**Locating a chosen band gap among crystals of space group Amm2**

The search concerns 10 crystals of space group Amm2, and the goal is a band gap of 1.83 eV, within 0.07 eV. With LDA in Quantum ESPRESSO 7.5, the candidates are calculated one at a time. Each candidate has a mean nearest-neighbour distance known from earlier calculations. These values appear in the following table.

```json
[
  {"candidate": "ZrGeO3", "mean nearest-neighbour distance (Å)": 1.935},
  {"candidate": "Sr2LaNbO6", "mean nearest-neighbour distance (Å)": 2.070},
  {"candidate": "In4Bi3P", "mean nearest-neighbour distance (Å)": 2.873},
  {"candidate": "Al4AsP3", "mean nearest-neighbour distance (Å)": 2.362},
  {"candidate": "Ga4AsP3", "mean nearest-neighbour distance (Å)": 2.344},
  {"candidate": "WMoSi2Ge2", "mean nearest-neighbour distance (Å)": 2.607},
  {"candidate": "In4AsP3", "mean nearest-neighbour distance (Å)": 2.532},
  {"candidate": "NbWB2", "mean nearest-neighbour distance (Å)": 2.094},
  {"candidate": "In3Ag2Au", "mean nearest-neighbour distance (Å)": 2.841},
  {"candidate": "Ti3NbSi8", "mean nearest-neighbour distance (Å)": 2.468}
]
```

For crystals of space group Amm2, earlier results link a larger mean nearest-neighbour distance to a smaller band gap in most cases. The choice of the next candidate follows this rule. We begin with In3Ag2Au, which gives 0.00 eV. Below the target as it is, this result calls for a crystal with a smaller mean nearest-neighbour distance. The choice falls on Sr2LaNbO6, with 2.070 Å, which gives 1.84 eV. With this result inside the tolerance, the search among the crystals stops here.